Calculations with PBEsol in VASP are used to find out at which biaxial strain in the (10-10) plane the volume per atom of Al4SbAs3 (R3m) equals 25.672 Å³, within 0.060 Å³. Only the following settings are available for runs: 0, +1.2, +2.4 and +3.6 %.

At 0 %, the starting point, the result is 24.449 Å³.

Our current result is too low. We know that stretching a crystal usually gives it more volume, and this tells us to move to +2.4 %. There the value is 25.237 Å³.

From a straight line through the last two points we estimate +3.7 %. The closest setting available is +3.6 %, giving 25.642 Å³.

This result is close enough to the target of 25.672 Å³, and we stop here after three runs.